Which of these 11 crystals that contain manganese reaches an elastic constant C11 of 179.64 GPa, within 10.00 GPa? We find out by running MACE-MPA-0 in MACE on one candidate after another. Here is the volume per atom for each candidate, taken from earlier calculations.

| candidate | volume per atom (Å³) |
|---|---|
| VMnAsP (P3m1) | 13.8 |
| MnFe2Pd (P-6m2) | 12.5 |
| Mn3Cr3Bi2 (P-6m2) | 16.7 |
| Ta2MnFe (P4/mmm) | 14.3 |
| MnPdSi (P-62m) | 14.0 |
| MnFePdSi (F-43m) | 12.7 |
| MnFeB2 (I-4m2) | 7.7 |
| MgMnSeS (R3m) | 19.5 |
| MnFeTe2 (P-3m1) | 20.8 |
| MnAgPtSn (F-43m) | 17.4 |
| Mn2Ni3Ag3 (P-4m2) | 14.4 |

The choice is guided by earlier results for crystals that contain manganese, in which those with a larger volume per atom mostly have a lower elastic constant C11.

The first candidate is MnFeB2, and its elastic constant C11 comes out as 415.86 GPa.

Above the target, so we choose Mn2Ni3Ag3, whose volume per atom of 14.4 Å³ is larger, and obtain 145.99 GPa.

A linear estimate from the last two results points to a volume per atom of roughly 13.6 Å³. The closest remaining candidate is VMnAsP, at 13.8 Å³, which gives 177.12 GPa.

That matches 179.64 GPa within the tolerance, so this crystal is our answer.